We want to find, among 10 single layers, a crystal with an electron affinity of 3.951 eV, allowing 0.050 eV either way. The electron affinity is calculated for one candidate after another with PW91 in SIESTA. Earlier calculations give the band gap for every candidate, as shown in the following table.

```
candidate,band gap (eV)
InS,2.024
HfPtSe4,0.860
WMoS4,1.672
CrMoGe2Te6,0.337
LaCl3,4.513
PI3,2.037
AlCl3,5.349
Bi2Sb2Te3S3,0.725
GeSb2Te4,0.812
CrBr3,1.514
```

For single layers, earlier results suggest that a larger band gap usually goes with a smaller electron affinity. This helps us decide which candidate to try.

Starting with InS, we get an electron affinity of 3.754 eV.

To bring the value up toward the target, we try CrBr3, with a smaller band gap of 1.514 eV. The result is 4.877 eV.

We are above the target, so we go to WMoS4, whose band gap of 1.672 eV is larger. This gives 4.264 eV.

The search is now finished, and it has not found the crystal we were after. From the rule behind the search and the values computed so far, the band gap should fall between 1.672 eV and 2.024 eV. Checking the remaining candidates shows that none of them is in this range. The nearest result came from InS, at 3.754 eV.